Finding the biaxial strain in the (0001) plane that gives SiC (wurtzite) the wanted minimum direct gap

To find out at which biaxial strain in the (0001) plane the minimum direct gap of SiC (wurtzite) equals 5.52 eV within 0.02 eV, a series of PBEsol0 runs was made in PySCF 2.15.1. The crystal structures were relaxed with PBEsol before these calculations. We only have calculations at -0.8, 0, +0.8 and +1.6 %, so those are the settings to choose from.

Starting at -0.8 %, we get 5.88 eV. An extreme setting was tried first. The value there is too high. Only one direction is left open. Setting 0 % is run next. It yields 5.76 eV. The last two points, joined by a straight line, hit the target at about +1.60 %. At +1.6 %, the nearest setting on offer, the result is 5.52 eV. This is close enough to the target of 5.52 eV, and the search ends after three runs.